Finding the strain along [110] under uniaxial stress that gives AlP (zinc blende) a wanted minimum direct gap

The aim is to find the strain along [110] under uniaxial stress at which AlP (zinc blende) has a minimum direct gap of 3.959 eV, to within 0.020 eV. Runs are made with HSE06@PBE in GPAW 26.7.0. These values rest on structures relaxed earlier with PBE. Possible runs are restricted to the settings 0, +1.2, +2.4 and +3.6 %.

We start at +3.6 % and obtain 3.634 eV. First run: extreme setting, value too low. Only the settings on one side remain, so +1.2 % comes next. Result: 3.866 eV. From the last two results, a straight line meets the target at roughly +0.2 %. The run at 0 %, the closest available, gives 3.967 eV. Since this lies within the tolerance, the setting is accepted and the search ends.